This section locates, by PET-OMat-S calculations in UPET 0.3.1, the strain along [001] under uniaxial stress for which the volume per atom of TiNbO4 (Cmmm) equals 11.547 Å³ within 0.006 Å³. Calculations are available only at 0, +1, +2 and +3 %.

The calculation at 0 %, the starting point, gives 11.502 Å³. The value so far is too low. Since stretching a crystal usually gives it more volume, the next run used +2 %, which gave 11.587 Å³. A straight line through the two most recent points meets the target near +1.1 %. The run at +1 %, the nearest possible setting, yields 11.547 Å³. The result meets the target of 11.547 Å³ within the tolerance, ending the search after three runs.